Exercise: searching crystals of space group P6_3/m for a wanted maximum zone-centre phonon frequency without LO shift

This example searches among 13 crystals of space group P6_3/m. The goal is a maximum zone-centre phonon frequency without LO shift of 324.9 cm⁻¹, within 30.0 cm⁻¹. Each run calculates one candidate with PBEsol in the unnamed plane-wave code.

Each candidate's mean nearest-neighbour distance is known from earlier calculations and is shown in the table.

| candidate | mean nearest-neighbour distance (Å) |
|---|---|
| Si3As4 | 2.3767 |
| Ba4Ta2O9 | 2.1437 |
| Si3As3N | 2.0150 |
| AcCl3 | 2.9997 |
| Ge3N4 | 1.8370 |
| Si3N4 | 1.7360 |
| Ti4Al3 | 2.7010 |
| BaMo3Te3 | 2.8398 |
| Si3P4 | 2.2420 |
| Sn3P4 | 2.5161 |
| Ge3Sb4 | 2.7046 |
| AcBr3 | 3.1623 |
| Si3Sb4 | 2.6177 |

Among crystals of space group P6_3/m, a larger mean nearest-neighbour distance mostly goes with a lower maximum zone-centre phonon frequency without LO shift. This is known from earlier results, and it guides our choice.

Start with Si3N4. Its maximum zone-centre phonon frequency without LO shift is 1040.2 cm⁻¹. The value is above the target. The next candidate should have a larger mean nearest-neighbour distance. We take BaMo3Te3, whose mean nearest-neighbour distance is 2.8398 Å. The result is 259.1 cm⁻¹. By a linear estimate, the target needs a mean nearest-neighbour distance of about 2.7468 Å. The nearest crystal left is Ge3Sb4, with 2.7046 Å. Its value is 211.9 cm⁻¹. The value for Ge3Sb4 went away from the target. The mean nearest-neighbour distance is clearly not the only factor. The search continues. We are too low. A crystal with a smaller mean nearest-neighbour distance should help. Sn3P4 has 2.5161 Å and gives 373.0 cm⁻¹. A linear estimate from the last two results gives a mean nearest-neighbour distance of about 2.5724 Å. Among the crystals left, Si3Sb4 is nearest, at 2.6177 Å. There we get 336.2 cm⁻¹. This crystal meets the target of 324.9 cm⁻¹. We stop after five runs.